## Search over pressure for a chosen lattice parameter a of Si3Sn2Pb2C3 (R3m)

For Si3Sn2Pb2C3 (R3m), the pressure that gives a lattice parameter a of 3.15 Å, within 0.01 Å, is sought with LDA calculations in the unnamed code. Runs can be made at 0, 4, 8, 12 and 16 GPa and at no other settings.

Starting at 4 GPa gives 3.18 Å.

The value so far is too high. Since pressure usually shortens the lattice parameters, the next run uses 8 GPa, which gives 3.15 Å. This is within tolerance of the target, 3.15 Å, and the search ends after two runs.